Among 10 crystals that contain nitrogen, we want the one whose mean nearest-neighbour distance lies within 0.008 Å of 2.192 Å. We calculate the mean nearest-neighbour distance for one candidate at a time with PBEsol, using Quantum ESPRESSO. The table below gives the known mean atomic mass of each candidate.

| candidate | structure | mean atomic mass (u) |
|---|---|---|
| TaWN2 | P-6m2 | 98.2 |
| ZrWN2 | P-6m2 | 75.8 |
| Al7InN8 | P-3m1 | 26.0 |
| Mo2Si2CN | Cmmm | 45.7 |
| HfZnN2 | P3m1 | 68.0 |
| Ga3SbN2 | R3 | 59.8 |
| Ti2NbW3N6 | P3m1 | 68.7 |
| NbMoN2 | P-6m2 | 54.2 |
| Mn6In2CN | P4/mmm | 58.5 |
| CaGeBN | P4/nmm | 34.4 |

Earlier results for crystals that contain nitrogen show that those with a higher mean atomic mass mostly have a larger mean nearest-neighbour distance. We use this to guide the choice of the next candidate.

1. Starting with NbMoN2, we obtain 2.174 Å.
2. Too low. We move to a crystal with a higher mean atomic mass, namely Mn6In2CN (58.5 u), which gives 2.069 Å.
3. Mn6In2CN did not follow the rule of thumb and moved the result away from the target. We continue, keeping in mind that mean atomic mass is not the whole story. Since the value is too low, the next choice is ZrWN2, whose mean atomic mass of 75.8 u is higher. It yields 2.100 Å.
4. That is below the target, so the next candidate should have a higher mean atomic mass: TaWN2, whose mean atomic mass is 98.2 u. It gives 2.192 Å.

That meets the requirement, and this crystal is the one the search was after. The search took four runs.